Here we search 11 crystals that contain aluminium for a Debye temperature of 274.01 K, allowing 20.00 K either way. Every calculation is a PBEsol run in the unnamed code, made for one candidate before moving on. The mean atomic mass of each candidate is already known and is given in the table below.

```
candidate    structure  mean atomic mass (u)
AlMoO4            Cmmm                 31.15
BaAl3Cu           I4mm                 56.36
AlIn3P3N          P3m1                 59.80
LiAlS2           I-42d                 24.51
NaLiAl2O4         C2/m                 18.49
NbAlC2           P-6m2                 35.98
Al2In2SbAs3         Pm                 78.77
AlGa3In2P6        P3m1                 54.30
Al3In2AsP4         R3m                 50.94
TiAlWC           P-6m2                 67.67
Al2Ru             Cmcm                 51.68
```

Previous results for crystals that contain aluminium suggest that a higher mean atomic mass generally accompanies a lower Debye temperature. The choice of candidate is guided by this.

The search opens with NaLiAl2O4, which gives 856.74 K. The result is above the target. The next candidate should have a higher mean atomic mass, and TiAlWC, at 67.67 u, gives 538.92 K. To bring the value down, we move to Al2In2SbAs3, whose mean atomic mass of 78.77 u is higher. Its result is 275.70 K. With this result we have found the crystal sought, and the search ends.